Goal for GaInO3 (R3c): find the biaxial strain in the (10-10) plane that gives a band gap of 1.513 eV, to within 0.010 eV. Runs are done in CP2K 2026.2 at the PBE+D4 level. Before these calculations, all structures had been relaxed using PBEsol. The available settings are -1, 0, +1 and +2 %, and no others can be run.

Run 1, at 0 %, yields 1.713 eV. Since the value is too high and the trend is unknown, a test run follows at +1 %: 1.624 eV.

A straight line through the last two runs reaches the target at about +2.2 %. The nearest available setting is +2 %, which gives 1.517 eV. Close enough to 1.513 eV. Stopped after three runs.